The biaxial strain in the (001) plane at which the minimum direct gap of AlGa2As2P (I-4m2) reaches 0.60 eV, within 0.02 eV, is sought here by calculations with LDA in Quantum ESPRESSO. The crystal structures had previously been relaxed with PBE. The settings considered here are restricted to 0, +1, +2 and +3 %.

A first calculation at 0 % gives 0.87 eV. Since the result at the outermost setting already exceeded the target, only settings on one side were left. The calculation was then repeated with +1 %, which gave 0.74 eV.

A linear estimate from the last two runs places the target near +2.1 %. The closest setting available is +2 %, and it yields 0.59 eV. This lies within the tolerance, and the search was concluded after three runs.